# Locating a target elastic constant C11 among crystals that contain copper

Calculations with EAM in LAMMPS 22 Jul 2025, one candidate at a time, are to find which of 13 crystals that contain copper has an elastic constant C11 of 237 GPa within 6 GPa.

For each candidate the mean nearest-neighbour distance is known from earlier calculations and appears in the following table.

```json
[
  {"candidate": "Co2CuAg (P3m1)", "mean nearest-neighbour distance (Å)": 2.534},
  {"candidate": "Al9CuAg2 (P4/mmm)", "mean nearest-neighbour distance (Å)": 2.819},
  {"candidate": "TiTaCu2 (Heusler)", "mean nearest-neighbour distance (Å)": 2.658},
  {"candidate": "TaAl5CuW (P4/mmm)", "mean nearest-neighbour distance (Å)": 2.720},
  {"candidate": "Al3Cu4 (R-3m)", "mean nearest-neighbour distance (Å)": 2.616},
  {"candidate": "Ni5Cu3 (R-3m)", "mean nearest-neighbour distance (Å)": 2.511},
  {"candidate": "Al3CuPt (P3m1)", "mean nearest-neighbour distance (Å)": 2.534},
  {"candidate": "CoCuAg (P3m1)", "mean nearest-neighbour distance (Å)": 2.584},
  {"candidate": "Al2Cu3Pt3 (R-3m)", "mean nearest-neighbour distance (Å)": 2.526},
  {"candidate": "AlNiCuAg (F-43m)", "mean nearest-neighbour distance (Å)": 2.650},
  {"candidate": "CoNi2Cu2Pt (P3m1)", "mean nearest-neighbour distance (Å)": 2.513},
  {"candidate": "CoCu (WC type)", "mean nearest-neighbour distance (Å)": 2.520},
  {"candidate": "Cu7Au (P-6m2)", "mean nearest-neighbour distance (Å)": 2.589}
]
```

Since earlier results for crystals that contain copper mostly pair a larger mean nearest-neighbour distance with a lower elastic constant C11, the search is steered accordingly.

Starting with Al3CuPt, the result is 108 GPa. The result is too low, which points to a smaller mean nearest-neighbour distance. The next candidate is therefore Ni5Cu3, with a mean nearest-neighbour distance of 2.511 Å, and it gives 290 GPa. Drawn through the last two results, a straight line meets the target at a mean nearest-neighbour distance of about 2.518 Å. Nearest among those left is CoCu, at 2.520 Å. It yields 236 GPa. After three runs, CoCu gives 236 GPa and so meets the target.